At which biaxial strain in the (100) plane does the minimum direct gap of NaNO2 (Imm2) come to 2.617 eV, within 0.004 eV? Calculations with PBE+D4, run in CP2K 2026.2, are used to find out. Results can only be obtained for -3.6, -2.4, -1.2 and 0 %.

A first run at -2.4 % yields 2.675 eV. This is too high, and a single run does not show which way to move, so a second run is made at -3.6 %. It gives 2.701 eV. A linear estimate from the last two runs puts the target at roughly +0.3 %. The closest setting available is 0 %, and it gives 2.618 eV. This lies within the tolerance, so the search ends here.